This page records a search for the biaxial strain in the (001) plane that brings the in-plane stress of WO3 (ReO3 type) to -14.63 GPa (tolerance 1.00 GPa), using PET-OMAD-S in UPET. I have -2, -1, +1 and +2 % to choose from when setting up runs, and nothing in between.

First run: +1 %, result 6.12 GPa.

The result so far is too high. Since more stretching needs more tensile stress, I moved to -2 %, which gives -14.77 GPa.

That is within the tolerance, so the search ends here.

For exactly -14.63 GPa, interpolation between the runs gives about -1.98 %.